The objective was a lattice parameter a of 5.88 Å, within 0.06 Å, from one of 10 crystals with the zinc-blende structure. Candidates were calculated one after another in VASP 6.6.1 with RPBE+D3(BJ). Known values of the mean atomic mass for the candidates are tabulated below.

| candidate | mean atomic mass (u) |
|---|---|
| GaP | 50 |
| InAs | 95 |
| GaAs | 72 |
| BP | 21 |
| CdSe | 96 |
| ZnS | 49 |
| BN | 12 |
| CuI | 95 |
| GaN | 42 |
| GaSb | 96 |

The candidates were ordered using a trend found in earlier results for crystals with the zinc-blende structure: those with a higher mean atomic mass mostly had a larger lattice parameter a.

The first candidate was GaN, with a lattice parameter a of 4.42 Å. With the result too low, the search moved to a higher mean atomic mass: CdSe (96 u), which gave 5.96 Å. Too high. The next candidate, InAs, had a lower mean atomic mass (95 u) and gave 5.91 Å. The requirement was met, and no further crystals were examined.